We look for the strain along [100] under uniaxial stress that brings the volume per atom of Pt2MoSi3 (Pmc2_1) to 14.64 Å³, with a tolerance of 0.01 Å³. The calculations use PBEsol as implemented in VASP 6.6.1. We can run calculations at 0, +1, +2 and +3 %, and at no other settings.

At 0 %, the starting point, the result is 14.54 Å³.

It is well established that stretching a crystal usually gives it more volume. With the current value too low, the sensible next choice is +1 %, and it yields 14.59 Å³.

A linear estimate from the last two results puts the target near +2.0 %. We therefore run at +2 %, the closest available setting, and obtain 14.64 Å³.

This meets the tolerance, and the search ends here, having taken three runs in total.